# Crystals that contain silver screened for a given elastic constant C11

This search went through 13 crystals that contain silver to find one with an elastic constant C11 of 138.94 GPa, within 10.00 GPa, with the elastic constant C11 obtained for each candidate in turn from LDA calculations in SIESTA. We started from the volume per atom of the candidates, which earlier calculations had already provided, as given below.

```
candidate                  volume per atom (Å³)
AlAg3 (Fm-3m)                              15.7
InAgO (P4/mmm)                             16.4
LiTaNbAgO6 (R3)                            11.1
AgGaS2 (I-42d)                             20.6
AgH (wurtzite)                             10.5
AgPO3 (R-3)                                10.2
CdAgN (P-6m2)                              17.3
AlAgHg2Te4 (I-42m)                         31.5
MgAgF3 (cubic perovskite)                  11.3
AlAgTe2 (I-42d)                            29.1
AgMo3 (Cu3Au type)                         15.1
CuAgBr2 (P3m1)                             24.1
LiAgCl2 (R-3m)                             17.7
```

We used a trend seen in earlier results for crystals that contain silver: a larger volume per atom mostly went with a lower elastic constant C11.

1. First, InAgO was calculated, giving an elastic constant C11 of 100.42 GPa.
2. The result was below the target, and we moved to a smaller volume per atom with AgMo3 (15.1 Å³), which gave 319.91 GPa.
3. Drawing a straight line through the last two results gave a volume per atom of about 16.2 Å³ for the target. We chose AlAg3, whose volume per atom of 15.7 Å³ was nearest among those left, and obtained 138.42 GPa.

This crystal met the requirement, and no further candidates were checked.